The task is to find the strain along [001] under uniaxial stress that brings the uniaxial stress of ZrTi2SnO8 (I-4) to 5.02 GPa, within 0.50 GPa. Calculations with PET-OMAD-S+D3(BJ) in UPET 0.3.1 answer it. At present the workflow accepts just the settings -2.4, -1.2, +1.2 and +2.4 %.

At −2.4 %, the first calculation yields −5.88 GPa. The last run leaves the value too low. It is known that more stretching needs more tensile stress. Accordingly, the next run takes −1.2 %, giving −2.77 GPa.

We keep the direction and extend the step to +2.4 %. The result is 4.84 GPa. That meets the tolerance, and the search for 5.02 GPa ends here.

We list the runs from this report in the table below, keeping the order in which they were made.

```
strain (%)  uniaxial stress (GPa)
−2.4                        −5.88
−1.2                        −2.77
2.4                          4.84
```